The biaxial strain in the (001) plane at which the volume per atom of Co3NiSi8 (C2/m) reaches 13.02 Å³ within 0.01 Å³ is sought. It is determined by PBE calculations with CP2K 2026.2. Calculations can be carried out only at -1, -0.5, 0, +0.5 and +1 %.

At 0 %, a value of 12.89 Å³ is obtained. It is known that stretching a crystal usually gives it more volume. With the current value too low, +1 % was therefore chosen next, and 13.02 Å³ was obtained. This is within the tolerance, and the search ends.